## The biaxial strain in the (100) plane at which B2AsN (P-4m2) attains a given mean nearest-neighbour distance

The biaxial strain in the (100) plane is sought at which B2AsN (P-4m2) has a mean nearest-neighbour distance of 1.7698 Å, within 0.0010 Å, using calculations with r2SCAN in VASP 6.6.1. Calculations are available only at -1, 0, +1 and +2 %.

A first calculation at 0 % gives 1.7833 Å.

Since stretching a crystal usually moves its atoms apart and the present value is too high, -1 % is the natural next setting. It yields 1.7698 Å.

The target of 1.7698 Å is met at -1 %, where the value is 1.7698 Å.